This search looks for the pressure that brings the change in volume per atom of Al6CoCu4Ru (P2/m) to −3.757 %. A deviation of up to 0.200 % is accepted. All runs use PW91 in SIESTA. Only the settings 1.5, 3, 4.5 and 6 GPa were available for the runs.

A first calculation at 6 GPa returns −4.386 %.

Since the first setting lies at one end of the range, a result that is too low leaves only one side open. The search moves to 3 GPa. This run gives −2.339 %.

By a linear estimate, the target lies at roughly 5.1 GPa. The run is made at 4.5 GPa, the nearest available setting. It returns −3.410 %.

No setting meets the target of −3.757 %. The neighbouring settings 4.5 GPa and 6 GPa give results on either side of it, but neither lies within the tolerance. The closer of the two is 4.5 GPa, with −3.410 %. A straight line between the two results reaches the target at about 5.0 GPa.